This part of the report searches 14 crystals of four elements for one with a Young's modulus of 80 GPa, within 2 GPa, and the Young's modulus of each candidate is calculated in turn with Stillinger-Weber in LAMMPS 22 Jul 2025.

For each of the candidates, the mean nearest-neighbour distance had already been calculated previously, and the values are listed below.

| candidate | mean nearest-neighbour distance (Å) |
|---|---|
| ZnCd3Te3S (Amm2) | 2.628 |
| Zn4Hg4SeS7 (P3m1) | 2.421 |
| ZnCdHgS3 (Imm2) | 2.442 |
| ZnHg3Te3S (Pmm2) | 2.597 |
| ZnHg5SeS5 (P2) | 2.476 |
| ZnCd2Hg3Te6 (Cm) | 2.735 |
| Zn6Te4SeS (P3) | 2.494 |
| Zn4Cd4Te7Se (P3m1) | 2.626 |
| Cd3HgTe3S (Ima2) | 2.657 |
| Zn6TeSe2S3 (P3m1) | 2.408 |
| Zn3CdHg4Te8 (Cm) | 2.711 |
| CdHg7Te2S6 (P3m1) | 2.562 |
| Zn4TeSe2S (I-42m) | 2.432 |
| Zn4TeSe2S (Pm) | 2.435 |

The choice of candidates was guided by earlier results for crystals of four elements, which show that those with a larger mean nearest-neighbour distance mostly have a lower Young's modulus.

The first candidate is ZnCd2Hg3Te6, whose Young's modulus comes out as 46 GPa. Because the last result is too low, Zn6Te4SeS was taken next, as its mean nearest-neighbour distance of 2.494 Å is smaller, and the calculation gives 80 GPa. This meets the target of 80 GPa within the tolerance, so the search ends with this crystal after two runs.